# A search over the strain along [100] under uniaxial stress for a target volume per atom of Ta2O5 (C2/m)

At which strain along [100] under uniaxial stress does Ta2O5 (C2/m) attain a volume per atom of 17.248 Å³ within 0.040 Å³? I address this question with r2SCAN in VASP. Only the settings -2.4, -1.2, 0, +1.2 and +2.4 % could be computed, so the answer has to be chosen from among them.

My first run, at 0 %, gives 17.484 Å³. At this point my result was too high. It is known that stretching a crystal usually gives it more volume, so the next setting I chose was −1.2 %, and it yielded 17.250 Å³. The result agrees with 17.248 Å³ within the tolerance, which concluded the search. In total I made two runs.